Calculations at the rigid-ion Morse level in LAMMPS are used here to find, one by one, which of 10 crystals of space group Cmmm has a shear modulus of 123 GPa, within 1 GPa. Earlier calculations already provide mean nearest-neighbour distance for all candidates, summarised in this table.

| candidate | mean nearest-neighbour distance (Å) |
|---|---|
| Ti2Sn3O10 | 1.98 |
| ZrSnO4 | 2.06 |
| ZrSiO4 | 1.85 |
| Ba2SrSn3O9 | 2.22 |
| Ba2CaTi3O9 | 2.13 |
| BaCa2Ti3O9 | 2.09 |
| Ba3ZrSn2O9 | 2.23 |
| Ba3Ti2SnO9 | 2.16 |
| ZrGeO4 | 1.92 |
| Ba3Zr2SnO9 | 2.25 |

For crystals of space group Cmmm, earlier results indicate that shear modulus mostly falls where mean nearest-neighbour distance is larger. The search uses this to pick candidates. The first candidate is ZrGeO4, with a shear modulus of 135 GPa. Since the result is above the target, ZrSnO4 is chosen next for its larger mean nearest-neighbour distance of 2.06 Å. Its result is 116 GPa. From the last two results, a straight line points to a mean nearest-neighbour distance of about 2.01 Å. Closest to that is Ti2Sn3O10, with 1.98 Å, which gives 123 GPa. Here the result is within the tolerance around the target 123 GPa, so this is the crystal sought.